Adjusting the density of Ga2InP3 (Cm) by share of P replaced by As

Using r2SCAN in VASP, we look for the share of P replaced by As at which Ga2InP3 (Cm) reaches a density of 5.406 g/cm³, allowing a deviation of 0.050 g/cm³. We cannot choose the setting freely, because runs are possible only at 0, 16.7, 50, 83.3 and 100 %.

The first run, at 0 %, gives 4.386 g/cm³. Since the first run, made at the end of the range, gave a value that was too low, every setting that could raise it lies on the same side. We take 16.7 % next and find 4.566 g/cm³. From a straight line through the two latest points, the target should lie near 95 %. The closest setting available, 100 %, yields 5.392 g/cm³. This is within the tolerance of the target, so the search ends here.